The question here is at which strain along [110] under uniaxial stress the mean nearest-neighbour distance of BaTiO3 (cubic perovskite) reaches 2.1694 Å, within 0.0010 Å. I answered it with SevenNet-l3i5 calculations in SevenNet 0.13.0. I should say that runs are possible at -2.4, -1.6, -0.8 and 0 % and at nothing in between.

The first run, at 0 %, gave 2.1845 Å. Up to now the value is too high. It is known that stretching a crystal usually moves its atoms apart. Following that, the search moves on to -1.6 %, where the result is 2.1694 Å. That meets the target within the tolerance, so there was no need to go further. In all, the search used two runs.